Find, among 8 crystals of four elements, one with a formation energy of -0.8851 eV/atom within 0.0900 eV/atom. Each candidate is calculated in turn with PBE in VASP 6.6.1.

Each candidate's mean atomic mass is available from the start:

| candidate | mean atomic mass (u) |
|---|---|
| Na2CuAgO4 (Amm2) | 35.2 |
| Na2TaSbO6 (R-3) | 44.5 |
| TaSnPbC (Pmm2) | 129.7 |
| Ti2Ta3NbC6 (Pm) | 67.0 |
| Ho2Mn5Co6Rh6 (R3m) | 82.9 |
| Fe4RuSiB2 (I4/mcm) | 46.8 |
| AlSbAsP (Pmm2) | 63.7 |
| Sr2TaGaO6 (C2/m) | 52.2 |

Use the trend found earlier for crystals of four elements: a higher mean atomic mass mostly means a higher formation energy.

The search begins with AlSbAsP, giving 0.0124 eV/atom.

To bring the value down, we choose a lower mean atomic mass. Na2CuAgO4 has 35.2 u and gives -0.8322 eV/atom.

Its value matches -0.8851 eV/atom within the tolerance, so this is the crystal looked for.